Selecting from crystals that contain indium by maximum zone-centre phonon frequency without LO shift

Which of the 9 crystals that contain indium has a maximum zone-centre phonon frequency without LO shift of 269.00 cm⁻¹, within 30.00 cm⁻¹? We calculate the maximum zone-centre phonon frequency without LO shift of one candidate after another with SevenNet-0 in SevenNet. For reference, the table lists the volume per atom of each candidate, taken from earlier calculations.

\begin{tabular}{lr}
\hline
candidate & volume per atom (Å³) \\
\hline
AlInBiAs (Pm) & 31.039 \\
Zn2InAgS4 (I-42m) & 22.622 \\
InHg (R-3m) & 27.384 \\
InAuTeSe (R3m) & 31.419 \\
ZnCrInFe (P4mm) & 14.861 \\
Sc2AlInO6 (P-6m2) & 12.049 \\
In4Au (Ccce) & 25.581 \\
LaInPb (I4\_1md) & 32.129 \\
NbInGe2O6 (P4/mmm) & 13.799 \\
\hline
\end{tabular}

For crystals that contain indium, earlier results indicate that the volume per atom and the maximum zone-centre phonon frequency without LO shift mostly move in opposite directions, with a larger volume per atom going with a lower maximum zone-centre phonon frequency without LO shift. We let this guide the search.

The first candidate is In4Au, whose maximum zone-centre phonon frequency without LO shift comes out at 107.89 cm⁻¹. As this falls short, the next choice is Zn2InAgS4, whose volume per atom of 22.622 Å³ is smaller, and its result is 292.76 cm⁻¹. We have therefore found the crystal in question and can stop here.